At which share of Ni replaced by Ru does NiSi2 (fluorite) attain a density of states near the Fermi level of 0.22 states/eV per atom within 0.02 states/eV per atom? I address this question with PBEsol in VASP 6.6.1. The settings available to me were 25, 50, 75 and 100 %, and I have no results in between.

My first run, at 100 %, gives 0.63 states/eV per atom. I began at an extreme of the setting range and obtained a value above the target. That left settings on one side only, and I continued with 50 %, which yielded 0.35 states/eV per atom. From a linear estimate based on the last two runs, I expect the target near 27 %. I run the closest available setting, 25 %, and obtain 0.22 states/eV per atom. The result agrees with 0.22 states/eV per atom within the tolerance, which concluded the search. In total I made three runs.